Here's the question: at which share of Cd replaced by Mg does the lattice parameter a of CdS (zinc blende) reach 5.801 Å, to within 0.010 Å? We answer it with SCAN calculations in GPAW. Before guessing, remember that the setting can only be 0, 25, 50, 75 and 100 %, because those are the runs we are able to do.

Starting with 100 %, the result is 5.654 Å. Look at where we started: an end of the range, and the value was already too low. Only one direction is left, so we go to 50 %, which gives 5.752 Å. Put a straight line through the last two results and it crosses the target around 25 %. The closest setting on offer is 25 %, which gives 5.804 Å. Here the result is inside the tolerance, and the search is done after three runs.